Screening crystals of space group F-43m by effective electron mass

The question is which of 9 crystals of space group F-43m has an effective electron mass of 0.35 mₑ, within 0.01 mₑ. The effective electron mass is calculated with mBJ in VASP, one candidate at a time. Before these calculations, the structures were relaxed with PBE, a different method.

Earlier calculations already give the band gap of every candidate. They are listed below.

```
candidate   band gap (eV)
RbClO4              8.960
K2MgSnO4            4.292
BaSrTiSnO6          3.341
Al5AgSe8            1.000
K2MgPbO4            3.141
SiCO4               7.639
KNaNbSbO6           3.091
MgZnGa4O8           4.624
ZnAl4CdO8           4.908
```

In earlier results for crystals of space group F-43m, the effective electron mass was mostly larger where the band gap was larger. I took this as the guide for the search. The search begins with K2MgSnO4, whose effective electron mass is 0.57 mₑ. The result is above the target, so I took KNaNbSbO6, with a smaller band gap of 3.091 eV. It gives 0.34 mₑ. This crystal is the one being sought, so the search ends after two runs.